We screened 10 crystals of space group P3m1 that contain selenium for a minimum direct gap of 0.9 eV, within 0.1 eV, by calculating one candidate at a time with PBE in GPAW.

Values of the formation energy from earlier calculations were available for all candidates and are given below.

```
candidate    formation energy (eV/atom)
Sn2PbTe2Se                      -0.3648
Cd3HgSe2S2                      -0.5365
Mg6Se5S                         -1.2873
MgZn2CdSe4                      -0.8060
MgZn2Se3                        -0.8821
Ba3SiSe                         -0.7647
Mg2Pb2TeSe3                     -0.7265
Zn3Pb5SeS7                      -0.4969
Mg3CdSe2S2                      -1.1561
Zn2CdSeS2                       -0.6948
```

Earlier results for crystals of space group P3m1 that contain selenium showed that those with a higher formation energy mostly had a smaller minimum direct gap. This trend guided the choice of candidates.

The calculation for Mg3CdSe2S2, the first candidate, yielded 2.1 eV. The value lay above the target, and the search moved to a higher formation energy. The candidate Ba3SiSe, with a formation energy of -0.7647 eV/atom, gave 0.4 eV. A linear estimate based on the last two results gave a formation energy of about -0.8798 eV/atom. The candidate MgZn2Se3, with -0.8821 eV/atom, was closest and resulted in 1.4 eV. Drawing a straight line through the last two results gave an estimated formation energy of about -0.8234 eV/atom. The closest remaining candidate was MgZn2CdSe4, with -0.8060 eV/atom, which gave 0.9 eV. The result met the target of 0.9 eV within the tolerance, and this crystal was taken as the one sought.